The question here is which strain along [001] under uniaxial stress sets the transverse strain of HfTi3O8 (C2/m) to -0.245 %, within 0.050 %, and we answer it with PBE calculations in the unnamed plane-wave code. Calculations are possible at -1.5, -0.75, +0.75 and +1.5 % and at no intermediate or further settings.

At +1.5 %, the first run yields -0.539 %.

So far the result is too low, and a crystal that is stretched in one direction usually shrinks across it. The search therefore continues with +0.75 % and obtains -0.270 %. This is close enough to the target of -0.245 %, which ends the search after two runs.